## Target basal-plane lattice thermal conductivity at 300 K: a search across crystals of three elements

Which of 15 crystals of three elements has a basal-plane lattice thermal conductivity at 300 K of 37 W/(m K), within 3 W/(m K)? To answer this, I calculated the basal-plane lattice thermal conductivity at 300 K of one candidate after another with PBEsol in the unnamed plane-wave code. The Debye temperature of each candidate is known from earlier calculations and is listed below.

| candidate | structure | elastic Debye temperature (K) |
|---|---|---|
| CaWO4 | I4_1/a | 325.1 |
| In7Sb3As4 | R3m | 210.2 |
| In2AsP | P3m1 | 258.3 |
| CdSnAs2 | I-42d | 225.5 |
| CuInS2 | I-42d | 285.9 |
| AlGa4N5 | R3m | 650.8 |
| ZnBeS2 | I-42d | 482.8 |
| Ga2In5Sb7 | R3m | 205.5 |
| Al4GaP5 | I-4 | 504.8 |
| GaIn6As7 | R3m | 244.8 |
| InCuSe2 | P-4m2 | 228.2 |
| In5Sb4As | R3m | 199.2 |
| Al4GaN5 | R-3m | 1050.5 |
| BaWO4 | I4_1/a | 259.4 |
| Ga3In2N5 | I-4m2 | 489.9 |

I picked the next candidate using a trend seen in earlier results for crystals of three elements, where those with a higher Debye temperature mostly also have a higher basal-plane lattice thermal conductivity at 300 K.

The basal-plane lattice thermal conductivity at 300 K of In7Sb3As4, the first candidate, is 8 W/(m K). To raise the result, I turned to CaWO4, which has a higher Debye temperature of 325.1 K. Its result is 2 W/(m K). Contrary to expectation, CaWO4 ends up further from the target, a reminder that the Debye temperature is not all that counts. I continued from this point. To raise the result, I turned to Al4GaP5, which has a higher Debye temperature of 504.8 K. Its result is 36 W/(m K). The search therefore ends here, with this crystal as the one sought.